A search by Young's modulus among crystals of three elements

Calculations with SevenNet-0+D3(BJ) in SevenNet, one candidate at a time, should find which of 9 crystals of three elements has a Young's modulus of 44 GPa within 4 GPa. We know the mean nearest-neighbour distance of each candidate from earlier calculations, and the table shows these values.

```
candidate         mean nearest-neighbour distance (Å)
Bi2Te2Se (Cm)                                    3.02
ZrHfO4 (I-4m2)                                   2.08
Cs3RbH4 (Pm-3m)                                  3.12
MgCd2Cl6 (P-31m)                                 2.55
CdH2O2 (P-3m1)                                   1.25
ZrSnS4 (P2/m)                                    2.57
CaWS4 (I4_1/a)                                   2.33
Al5As4P (R3m)                                    2.42
Sc2InN3 (Immm)                                   2.24
```

The choice follows a trend from earlier results for crystals of three elements: those with a larger mean nearest-neighbour distance mostly have a lower Young's modulus.

The first candidate, Cs3RbH4, gives 21 GPa.

Since the value is too low, we choose Bi2Te2Se, with a smaller mean nearest-neighbour distance of 3.02 Å. The calculation gives 30 GPa.

This is too low, so the next candidate has a smaller mean nearest-neighbour distance: ZrSnS4, with 2.57 Å. It gives 45 GPa.

With this result, the search has found the crystal it needs.